The question here is at which strain along [001] under uniaxial stress the volume per atom of SnSeS (P2/m) reaches 25.30 Å³, within 0.01 Å³. I answered it with PBE+D3 calculations in CP2K. I should say that runs are possible at 0, +1, +2 and +3 % and at nothing in between.

At 0 %, the first calculation gave 25.10 Å³. Up to now the value is too low. It is known that stretching a crystal usually gives it more volume. Following that, the search moves on to +2 %, where the result is 25.26 Å³.

The result moved towards the target but didn't reach it, so I went on to +3 %, which gave 25.33 Å³. +2 % and +3 % are neighbouring settings, and the target of 25.30 Å³ lies between their results, but neither comes within the tolerance. The closer of the two is +3 %, at 25.33 Å³. A straight line between the two results would reach 25.30 Å³ at about +2.6 %.